Which of 9 crystals of space group R3m has a band gap of 1.61 eV, within 0.05 eV? To answer this, we calculate the band gap of one candidate after another with HSE06 in VASP. The geometries were not optimized anew: they had been relaxed beforehand with rev-vdW-DF2.

For all candidates, the mean atomic mass is known in advance. The values are as follows.

```
candidate      mean atomic mass (u)
ZnSnO3                        46.42
ScGe2BiSb2Te8                118.82
CuBiNCl                       80.50
Fe2AsI                        78.38
GeBi2Se4                     115.21
GeSe                          75.80
BN                            12.41
ScGeSbTe4                    107.11
WS2                           82.65
```

Among crystals of space group R3m, a higher mean atomic mass has mostly gone together with a smaller band gap in earlier results. We use this tendency to choose among the candidates.

The first candidate is GeBi2Se4. Its band gap comes out as 0.46 eV. As the result is too low, we proceed to WS2, whose mean atomic mass of 82.65 u is lower. The calculation gives 1.60 eV. This meets the requirement, and the search is complete after two runs.